This section determines the biaxial strain in the (001) plane at which KNbO3 (cubic perovskite) has a strain normal to the plane of 0.54 %, to within 0.08 %, using PBEsol calculations in VASP. Only a fixed set of settings could be run, namely -2, -1, +1 and +2 %.

The first run, at -1 %, gave 0.38 %.

It is known that a crystal that is stretched in a plane usually gets thinner across it. Because the current value was too low, this pointed to -2 % as the next setting, and the run there gave 0.78 %. This search found no suitable setting. For the neighbouring settings -2 % and -1 %, the results lie on either side of 0.54 %, each outside the tolerance. I take -1 %, at 0.38 %, as the closest, and linear interpolation suggests about -1.4 %.